This entry tracks a search over biaxial strain in the (0001) plane for TiFe2PbO6 (R3). The target is a volume per atom of 11.369 Å³ within 0.008 Å³, and each run uses PBEsol in GPAW. Of all possible settings, only -0.5, 0, +0.5 and +1 % can be used in a run.

First run at +0.5 %: 11.313 Å³. Current result is too low, and stretching a crystal usually gives it more volume. That points to +1 %, which comes out at 11.370 Å³. Close enough to 11.369 Å³. Done after two runs. For the record, interpolating between the runs puts exactly 11.369 Å³ near +0.991 %.